Calculations with PET-MAD-S 1.6 in UPET 0.3.1 are used to find the pressure at which the mean nearest-neighbour distance of Nb3Sn (Pm-3n) matches 2.6975 Å, with a tolerance of 0.0030 Å. Runs were possible at 0, 3, 6 and 9 GPa only, and the discussion below is confined to these settings.

As a starting point, the calculation at 0 GPa gives 2.7363 Å.

At 3 GPa, the calculation gives 2.7167 Å. This setting was selected because the preceding value was too high and because pressure usually brings the atoms closer together.

Drawing a straight line through the two most recent results, the target would be met at approximately 5.9 GPa. The calculation is therefore made at 6 GPa, the nearest available setting, and gives 2.6983 Å.

With this result, the target of 2.6975 Å is met within the tolerance, and the search concludes after three runs.